This brief records a search for the pressure that brings the density of states near the Fermi level of CsCuCl3 (P6_3/mmc) to 0.817 states/eV per atom, to within 0.006 states/eV per atom, using PBE as implemented in GPAW 26.7.0. The admissible settings are limited to 0, 1, 2 and 3 GPa.

A first calculation is made at 3 GPa, with the result 0.695 states/eV per atom. An extreme setting was used for the first run, and the resulting value fell short of the target. The remaining settings all lie on one side of it. Of these, 1 GPa came next and gave 0.768 states/eV per atom. A linear estimate from the last two results places the target near -0.3 GPa. At 0 GPa, the closest setting available, the value is 0.820 states/eV per atom. This lies within the tolerance, and the search ends here.